For BP (wurtzite), we look for the pressure that gives an elastic constant C33 of 520.3 GPa (within 5.0 GPa). Calculations with PBEsol in Quantum ESPRESSO will tell us. Keep in mind that we cannot pick any setting we like. Runs exist for 0, 4, 8 and 16 GPa and nothing else.

We start at 0 GPa. The result is 464.4 GPa.

The first run sat at the edge of the available settings. Its result was too low, so every remaining candidate lies on one side. We try 4 GPa and get 492.8 GPa.

From a straight line through the last two results, we expect the target near 7.9 GPa. The nearest setting on offer is 8 GPa. There we get 519.9 GPa.

That meets the tolerance. No further runs are needed.